For 11 crystals of space group Pnma, the band gap on the k-point mesh is computed candidate by candidate with PBE+U in VASP 6.6.1 until one reaches 3.08 eV within 0.10 eV. Gaps under 0.1 eV are given as zero. The following table lists the known mean atomic mass of each candidate.

```
candidate	mean atomic mass (u)
EuDy2S4	86
EuRuSi	94
YCrO3	38
GaCdCoO4	44
Na2VO3F	23
RbVNiO4	37
EuMnSi	78
EuGaPt	139
Gd3NiSn2	128
Gd3RhSiGe	113
RbCrAgO3	49
```

Previous results for crystals of space group Pnma establish a tendency for the band gap on the k-point mesh to be smaller where the mean atomic mass is higher. The search makes use of this.

1. For Gd3NiSn2, the first candidate, the calculated band gap on the k-point mesh is 0.00 eV.
2. The last value lies below the target. Moving to a lower mean atomic mass, GaCdCoO4 (44 u) is calculated, and 1.64 eV is obtained.
3. The result is too low. Next is a crystal with a lower mean atomic mass: Na2VO3F, with 23 u. It gives 3.60 eV.
4. A linear estimate in mean atomic mass gives about 29 u. The best match left is RbVNiO4 (37 u), with 3.09 eV.

This is the crystal that was sought, and the search ends.